For CdTe (wurtzite), I need the biaxial strain in the (11-20) plane that brings the minimum direct gap to 2.04 eV, within 0.01 eV. The runs use PBE0 in PySCF 2.15.1. The geometries come from an earlier PBEsol relaxation. The available settings are -2, -1, 0, +1 and +2 %, and nothing in between.

I begin with +2 % and get 1.92 eV. Since the first run sat at an extreme setting and gave too low a value, only one direction is left to search. The next run used 0 %. It gave 2.15 eV. A linear estimate gives about +1.0 %. I take +1 %, the nearest setting, and get 2.04 eV. That is within the tolerance, so I stop here.